Among 10 crystals of three elements, one with a volume per atom of 25.80 Å³, within 0.80 Å³, is wanted. The calculations are done with vdW-DF-C09 in SIESTA, candidate by candidate. The table below lists the mean atomic mass of each candidate, which is already known.

```
candidate	structure	mean atomic mass (u)
Sc2Ge2Se5	P-3m1	70.0
Ba3Al2In2	Immm	99.4
Ba3Al2Si2	Immm	74.6
Sb2Te2Se	R3m	115.5
Pb2TeSe	P3m1	155.2
GeSnO2	I4mm	55.8
InCuAu2	P4/mmm	143.1
Mo2TeS3	P3m1	69.3
Al2Ge2S5	P-3m1	39.9
Zn3CuO4	Pm-3m	40.5
```

Earlier results for crystals of three elements show that those with a higher mean atomic mass mostly have a larger volume per atom. We use this to guide the choice of the next candidate.

For Mo2TeS3, the first candidate, the calculated volume per atom is 19.01 Å³.

That is too low. Moving to a higher mean atomic mass, we take Ba3Al2In2, whose mean atomic mass is 99.4 u. Its result is 35.32 Å³.

The linear estimate from the last two results is a mean atomic mass of about 81.8 u. The closest remaining candidate is Ba3Al2Si2, with 74.6 u, and it yields 30.43 Å³.

The value lies above the target. We therefore choose a crystal with a lower mean atomic mass, namely Sc2Ge2Se5 (70.0 u), which gives 23.47 Å³.

The search ends without finding the crystal. As the rule guiding the search and the results so far suggest, its mean atomic mass should be between 70.0 u and 74.6 u. No candidate that has not yet been tried lies in this interval. Of the crystals computed, Sc2Ge2Se5 gave the closest value, 23.47 Å³.